Which of 13 crystals of space group P-6m2 has a shear modulus of 16.15 GPa, to within 4.00 GPa? We calculate the shear modulus for one candidate at a time, using SevenNet-0 in SevenNet.

The mean nearest-neighbour distance of every candidate is already known from earlier calculations, and the values are collected in the following table.

```
candidate  mean nearest-neighbour distance (Å)
TaW2C3                                  2.2189
LiNi6P4                                 2.2927
LiSc4Pb                                 2.9897
CoCu7                                   2.3688
NbPt6Mo                                 2.7831
HfTiN2                                  2.1932
GaFe6Bi                                 2.5128
VCr2N3                                  2.0497
Ti6AlSn                                 2.8678
YFeNi3Pt                                2.5411
Ti2V                                    2.6371
NiCuIr2                                 2.5491
TaCdSe2                                 2.6911
```

Earlier results for crystals of space group P-6m2 show that mean nearest-neighbour distance and shear modulus mostly move in opposite directions, so that a larger mean nearest-neighbour distance tends to go with a smaller value of shear modulus. We use this to guide the choice among the candidates. Beginning with NiCuIr2, we find 62.14 GPa. This is too high, so we turn to a crystal with a larger mean nearest-neighbour distance: Ti6AlSn, whose mean nearest-neighbour distance is 2.8678 Å. It gives 16.20 GPa. With this result the search ends, since the crystal matches the target of 16.15 GPa.